## Finding a target electron affinity among films with (11-20) faces

An electron affinity of 3.3 eV, within 0.1 eV, is looked for among 15 films with (11-20) faces. Candidates are calculated singly with SCAN in VASP 6.6.1. The crystal structures had been relaxed with PBE before these calculations. The band gap of each candidate, known from earlier calculations, is listed in the table below.

```
candidate           crystal structure                    film  band gap (eV)
CsKBr2(11-20)                    R-3m                   7.5 Å            4.2
GaInSb2(11-20)                   P3m1                   9.1 Å            1.0
LaLu2ScO6(11-20)                    –  8 Å, Sc at the surface            3.2
Al2PN(11-20)                     P3m1                   7.0 Å            1.9
Mg4TeSe3(11-20)                   R3m                  10.8 Å            2.7
Ge(11-20)                    P6_3/mmc         8.1 Å, H-capped            1.5
Cd5Te4S(11-20)                    R3m                   6.9 Å            1.7
Al2Ga3As3P2(11-20)                R3m                   8.0 Å            1.4
NaYF4(11-20)                     R-3m                   7.9 Å            7.0
In2PN(11-20)                     P3m1                   9.7 Å            0.4
Al2BAs3(11-20)                   P3m1                   7.7 Å            1.1
SiC2(11-20)                      P3m1                   8.8 Å            0.2
Pb2SeS(11-20)                    R-3m                  10.8 Å            0.3
AlN(11-20)                   wurtzite                   9.4 Å            3.4
AlInSbAs(11-20)                   R3m                   8.8 Å            1.1
```

The candidates were chosen with the help of a trend seen in earlier results for films with (11-20) faces: where the band gap is larger, the electron affinity is mostly smaller.

First, In2PN(11-20) is tried, giving 4.8 eV. Too high a value is found, so the search moves to a larger band gap. For Mg4TeSe3(11-20), with 2.7 eV, 3.3 eV is obtained. The target of 3.3 eV is met within the tolerance, so this crystal is the one that was looked for.